The task is to find, among 16 crystals of space group Pm that contain nitrogen, one whose band gap is 3.805 eV to within 0.100 eV. Each candidate is calculated separately with PBE in Quantum ESPRESSO.

From earlier calculations we know the mean nearest-neighbour distance of each candidate. These values are collected below.

```
candidate,mean nearest-neighbour distance (Å)
Hf3Si3N8,1.833
GaIn3N4,2.073
Hf2CN,2.274
AlGaB2N4,1.653
Si2GeSn2CN8,1.723
TaNb2CN2,2.102
Al2BAsN4,1.767
Zr3TiNb2N6,2.197
Ti2Mo2CN,2.087
Ga4SbAs2N,2.264
HfSi4GeN8,1.774
ZrSi4GeN8,1.772
Al7GaN8,1.905
Si2GeSn3N8,1.845
Ga3AlN4,1.935
Al4SbAs2N,2.225
```

Earlier results for crystals of space group Pm that contain nitrogen show that those with a larger mean nearest-neighbour distance mostly have a smaller band gap. This guides the choice.

We begin with Ga3AlN4. Its band gap comes out as 2.229 eV. Too low. A smaller mean nearest-neighbour distance should help, so the next candidate is Si2GeSn2CN8, with a mean nearest-neighbour distance of 1.723 Å. It gives 1.048 eV. The rule of thumb fails for Si2GeSn2CN8, whose result moved away from the target. So the mean nearest-neighbour distance is not the whole story. We continue the search. To bring the value up, we pick a crystal whose mean nearest-neighbour distance is smaller: AlGaB2N4, at 1.653 Å. The result is 3.856 eV. Since this result lies within the tolerance, this crystal is the one sought.